At which strain along [010] under uniaxial stress does the mean nearest-neighbour distance of GaInAsP (Pmm2) come to 2.4470 Å, within 0.0007 Å? This was determined from SevenNet-l3i5+D3(BJ) calculations performed in SevenNet. Runs are available at -1.2, 0, +1.2 and +2.4 % and at no other settings.

The first run was performed at 0 % and gave 2.4514 Å. It is known that stretching a crystal usually moves its atoms apart. With the current value too high, the search moved to -1.2 %, where the result was 2.4469 Å.

With this value inside the tolerance, the search was concluded. An interpolation between the runs indicates that 2.4470 Å itself would be obtained at roughly -1.17 %.